PBE calculations in Quantum ESPRESSO are used to identify, among 14 crystals that contain copper, a crystal whose longitudinal speed of sound equals 5.73 km/s within 0.10 km/s. One candidate is calculated at a time. Earlier calculations provide the mean nearest-neighbour distance of every candidate, and these values are collected below.

| candidate | mean nearest-neighbour distance (Å) |
|---|---|
| CuAu (P4/mmm) | 2.737 |
| Al2CuPt (P2/m) | 2.632 |
| Al2Cu (antifluorite) | 2.502 |
| TaCuO3 (R-3c) | 2.014 |
| Al2CuAu (P2/m) | 2.626 |
| CoCu (P4/nmm) | 2.473 |
| CuO (rock salt) | 2.121 |
| CuPtSb (half-Heusler) | 2.663 |
| Sc2CuAg (Heusler) | 2.902 |
| AlInCu2O4 (C2/m) | 1.909 |
| NiCuSn (I4/mmm) | 2.561 |
| CuGePF (P4/mmm) | 2.232 |
| CuPd3 (Cu3Au type) | 2.741 |
| Li3Cu (Cu3Au type) | 2.776 |

For crystals that contain copper, it is known from earlier results that the longitudinal speed of sound is mostly lower where the mean nearest-neighbour distance is larger. This relation is applied when candidates are chosen. The search begins with NiCuSn, for which a longitudinal speed of sound of 4.49 km/s is calculated. Since this result is too low, a crystal with a smaller mean nearest-neighbour distance is selected next: CuO, with 2.121 Å, which gives 5.66 km/s. This crystal is therefore the one sought, and the search was ended after two runs.